## The mean nearest-neighbour distance of crystals of three elements and a search for a set value

Among 10 crystals of three elements, we search for a mean nearest-neighbour distance of 2.559 Å, with a tolerance of 0.040 Å. The mean nearest-neighbour distance is calculated for one candidate after another, with PET-OMat-S in UPET 0.3.1. The following table lists the mean atomic mass of the candidates, which is already known.

| candidate | structure | mean atomic mass (u) |
|---|---|---|
| ZrHfSi2 | Pmm2 | 81.47 |
| Si4GeC5 | I-4m2 | 24.50 |
| Sn4PbS5 | I4/mmm | 84.23 |
| CeCuBi | half-Heusler | 137.55 |
| Li6CoPb2 | P-62m | 57.22 |
| Nb2CN | R-3m | 52.96 |
| Ag6SnSb | Pmm2 | 110.96 |
| SrHfH6 | R-3m | 34.02 |
| Rb5Sr2Bi3 | I4/mmm | 122.95 |
| Zr5SiN8 | F-43m | 42.59 |

Among crystals of three elements, a higher mean atomic mass mostly goes with a larger mean nearest-neighbour distance. This is known from earlier results. It guided my choice. We start with Zr5SiN8. The result is 2.026 Å. This is too low. So we pick a crystal with a higher mean atomic mass: Sn4PbS5, with 84.23 u. It gives 2.888 Å. Fitting a straight line to the last two results, we expect the target at a mean atomic mass of about 68.34 u. The best match left is Li6CoPb2, with 57.22 u. This gives 2.784 Å. The value is too high, so the next crystal needs a lower mean atomic mass. We try Nb2CN (52.96 u) and get 2.217 Å. The search ends here without a match. From the results so far and the search rule, the wanted crystal should have a mean atomic mass between 52.96 u and 57.22 u. None of the untried candidates has a mean atomic mass in this range. The closest result was that of Li6CoPb2, with 2.784 Å.